The aim was to identify, among 11 crystals that contain antimony, a crystal whose density is 6.5 g/cm³ to within 0.1 g/cm³, with each candidate calculated in turn by rVV10 in VASP 6.6.1. The previously known mean atomic masses of the candidates are collected in the following table.

```
candidate           mean atomic mass (u)
ScGeSb3S7 (P3m1)                    58.9
GeBiSbTe4 (R3m)                    130.5
Ga3InSbN3 (P3m1)                    61.0
GeSb2Se4 (R3m)                      90.3
SnBiSbTe4 (R3m)                    137.1
Ge2Sb2Se5 (P-3m1)                   87.1
GeBiSbSe4 (R3m)                    102.8
Sb2TeSe2 (R-3m)                    105.8
GeBiSbS4 (R3m)                      75.9
GeBi3SbS7 (P3m1)                    87.1
GeBi2Sb2Se7 (P3m1)                 107.2
```

Earlier results for crystals that contain antimony show that those with a higher mean atomic mass mostly have a higher density. This guides the choice among the candidates.

The search starts with Ga3InSbN3, which yields a density of 6.1 g/cm³. Since the result falls short of the target, we moved to a higher mean atomic mass and calculated Ge2Sb2Se5 (87.1 u), obtaining 5.5 g/cm³. The value for Ge2Sb2Se5 departs further from the target, against the expected trend, so the mean atomic mass is evidently not the only factor. With the result below the target, we turned to GeBiSbTe4, whose mean atomic mass of 130.5 u is higher, and found 6.5 g/cm³. As this value agrees with 6.5 g/cm³ within the tolerance, this is the crystal sought, and the search ends here.